## Target lattice parameter b of W2SeS3 (single layer) via control of share of W replaced by Nb

Target: lattice parameter b of W2SeS3 (single layer) equal to 5.598 Å, tolerance 0.003 Å. Variable: share of W replaced by Nb. Method: GFN1-xTB. Program: tblite. Runs are available only at the following settings: 0, 25, 50, 75 and 100 %.

At 0 %, the calculated value is 5.583 Å. First run: boundary setting, value too low. Consequently only one direction is open. The next run, with 25 %, returns 5.590 Å. From a linear estimate the target lies at about 54 %. At 50 %, the nearest available setting, the value is 5.598 Å. The tolerance is met. No further runs are made.